# Searching crystals that contain aluminium for a target band gap

Search over 13 crystals that contain aluminium for a band gap of 3.30 eV within 0.20 eV. Method: PBE in Quantum ESPRESSO, one candidate per run. The geometries come from an earlier relaxation with PBEsol.

Already available for all candidates is the mean atomic mass:

```
candidate,mean atomic mass (u)
Sc2Al2GaN5 (Imm2),28
Al7GaAu4 (R3m),87
AlBN2 (Pmn2_1),16
Al7Pt (Pmmm),48
Al2GaInS6 (P-3m1),43
AlGa3Bi4 (P-43m),134
AlGaSbAs (R3m),73
TiCrAlC (P3m1),35
YScAl2N4 (R-3m),30
Hf4Al2CN (P-3m1),99
GaAl3N4 (P-43m),26
Al3BiAs2 (I-4m2),73
CsAlSiO4 (Pna2_1),36
```

The choice is guided by earlier results for crystals that contain aluminium: a higher mean atomic mass mostly means a smaller band gap. First: AlGa3Bi4, giving 0.00 eV. Too low, hence AlGaSbAs, with mean atomic mass 73 u, which is lower. It gives 0.43 eV. Below the target, so a lower mean atomic mass is needed: AlBN2, at 16 u, gives 4.15 eV. Too high, hence TiCrAlC, with mean atomic mass 35 u, which is higher. It gives 0.00 eV. The last two results, joined by a straight line, point to a mean atomic mass near 20 u. GaAl3N4, at 26 u, comes nearest and gives 3.43 eV. This is the crystal sought. The search took five runs.